Calculations with PET-MAD-S 1.6 in UPET, one candidate at a time, are to find which of 14 point defects in crystals that contain nickel has a substitution energy of 0.162 eV within 0.040 eV. The following table gives, for each candidate, the change in volume per atom obtained in earlier calculations.

```
candidate    crystal structure                      defect  change in volume (%)
Ni3IrSi3Ge                  Pm  Al-doped, cell of 32 atoms                  0.36
Co3NiSi3Ge                  R3  Cu-doped, cell of 32 atoms                 −0.32
Ni3Sn2S2                  R-3m  Cl-doped, cell of 28 atoms                  0.78
NiRuSi2                 P4/mmm  Ir-doped, cell of 32 atoms                  0.33
CaNi2              cubic Laves  Cd-doped, cell of 24 atoms                 −1.55
Ni3Pd3Si2Ge                P-6  As-doped, cell of 27 atoms                  1.17
V3Ni                     Pm-3n  Nb-doped, cell of 32 atoms                  1.36
AlNi                 CsCl type  Zn-doped, cell of 32 atoms                 −0.13
Be4NiSi                  F-43m  As-doped, cell of 48 atoms                  1.57
NbNiSi            half-Heusler  Hf-doped, cell of 24 atoms                  0.61
HfTiNi2Sn2              Pmn2_1  In-doped, cell of 24 atoms                  0.06
MgNi2Sb                Heusler  Ge-doped, cell of 32 atoms                 −1.53
Al3Ni2                   P-3m1  Sn-doped, cell of 30 atoms                  1.44
ZnAl4Ni                   I422  Ga-doped, cell of 24 atoms                  0.64
```

Among point defects in crystals that contain nickel, a larger change in volume per atom has mostly come with a higher substitution energy in earlier results, which guides the selection.

The first candidate is Hf-doped NbNiSi, with a substitution energy of −1.389 eV. This result is too low, so a crystal with a larger change in volume per atom is taken next: As-doped Be4NiSi, with a change in volume per atom of 1.57 %. It gives 1.421 eV. The last two results, joined by a straight line, point to a change in volume per atom of about 1.14 %. Of the remaining crystals, As-doped Ni3Pd3Si2Ge, with 1.17 %, is closest and gives 0.843 eV. A linear estimate from the last two results places the target near a change in volume per atom of 0.70 %. The closest remaining candidate is Ga-doped ZnAl4Ni (0.64 %), which gives 0.183 eV. The result meets the target of 0.162 eV within the tolerance, so this is the crystal sought.